The aim was to find the thickness of a film with (100) faces that brings the band gap of PbO2 (rutile) to 1.293 eV, within 0.050 eV. I calculated it with HSE06 in VASP. For the structures I relied on a prior relaxation with r2SCAN. The answer has to come from runs at 5, 7.5, 10 and 12.5 Å, as I cannot run at any other setting.

My first run was at 5 Å, and the result is 1.872 eV. The first run was at an extreme setting and gave a value that was too high. Only settings on one side of it remain, so I continued with 7.5 Å, which gives 1.307 eV. I accepted this value, since it lies within the tolerance, and made no further runs.